A chosen in-plane stress for Ta (bcc), reached by varying the biaxial strain in the (001) plane

At which biaxial strain in the (001) plane does the in-plane stress of Ta (bcc) reach −1.98 GPa, within 0.20 GPa? Calculations with spline MEAM in LAMMPS 22 Jul 2025 should answer this. Only a fixed set of settings can be run here: -1, -0.5, +0.5 and +1 %.

A first run at +0.5 % comes out at 1.30 GPa. The value so far is too high. Since more stretching needs more tensile stress, the next setting to try is −1 %. It gives −2.44 GPa. Now the target is bracketed by −1 % and +0.5 %. A run at −0.5 % gives −1.19 GPa. The search ends without a match. The target of −1.98 GPa falls between the results for −1 % and −0.5 %, two neighbouring settings, and neither result is close enough. −1 % comes nearest with −2.44 GPa. Interpolating linearly puts the target at about −0.82 %.